Finding a crystal with a given surface energy among films with (11-20) faces that contain lead

There are 13 films with (11-20) faces that contain lead to choose from. We want a surface energy of 0.51 J/m², with a tolerance of 0.01 J/m². UPET computes one candidate at a time with PET-OMat-S.

From earlier calculations we have the following mean nearest-neighbour distances.

```
candidate         crystal structure    film  mean nearest-neighbour distance (Å)
CdPb3S4(11-20)                 R-3m   8.2 Å                               2.6769
SnPb4Te5(11-20)                R-3m   4.5 Å                               3.0361
Pb5Se2S3(11-20)                R-3m   4.2 Å                               2.7707
SiPbC2(11-20)                  P3m1   6.8 Å                               1.9871
SiGe2Pb(11-20)                 P3m1   8.3 Å                               2.5102
Pb5TeS4(11-20)                 R-3m   8.6 Å                               2.7925
Si2Pb(11-20)                   P3m1   6.3 Å                               2.5304
PbTe(11-20)               NiAs type  11.2 Å                               3.1829
Pb2SeS(11-20)                  R-3m   4.2 Å                               2.7643
Pb2TeS(11-20)                  R-3m   6.7 Å                               2.9086
GeSn2Pb(11-20)                 P3m1   9.2 Å                               2.7738
MgPbSe2(11-20)                 R-3m   8.1 Å                               2.6573
Pb5TeSeS3(11-20)                R3m   4.3 Å                               2.7904
```

Among films with (11-20) faces that contain lead, a larger mean nearest-neighbour distance mostly goes with a lower surface energy. Earlier results show this. We use it to pick the next candidate.

1. We start with Pb5TeS4(11-20). The result is 0.22 J/m².
2. Too low. The next candidate needs a smaller mean nearest-neighbour distance. We take SiGe2Pb(11-20), at 2.5102 Å. The result is 0.51 J/m².

This crystal meets the target of 0.51 J/m². The search stops here.